For ZnSnS2 (R3m), which biaxial strain in the (0001) plane brings the minimum direct gap to 1.165 eV? We accept a result within 0.020 eV. Calculations are done with rev-vdW-DF2, using VASP. The available settings are -2.4, -1.2, 0, +1.2 and +2.4 %. No other values can be run.

At 0 %, the first run gives 1.059 eV. The value is too low. We do not yet know the direction, so we try -2.4 %. This gives 1.304 eV. From the last two runs, a linear estimate gives about -1.0 %. The closest setting we can use is -1.2 %. This gives 1.177 eV. This is within the tolerance. The search ends after three runs.